The goal is a density of 5.81 g/cm³ for BaZrSeO2 (P4/mmm), with a tolerance of 0.02 g/cm³. We vary the pressure and calculate each case with PBEsol in VASP. The available settings are limited to 0, 2.5, 5 and 10 GPa. Other settings cannot be computed.

The search begins at 10 GPa, and this run gives 6.30 g/cm³. Here the result is too high. Since pressure raises the density, we can tell where to look rather than guess. The next run uses 5 GPa, and it yields 6.07 g/cm³. From the last two points, a straight line predicts the target at roughly -0.7 GPa. At 0 GPa, the nearest available setting, we get 5.81 g/cm³. This is within the tolerance of the target, so the search ends after three runs.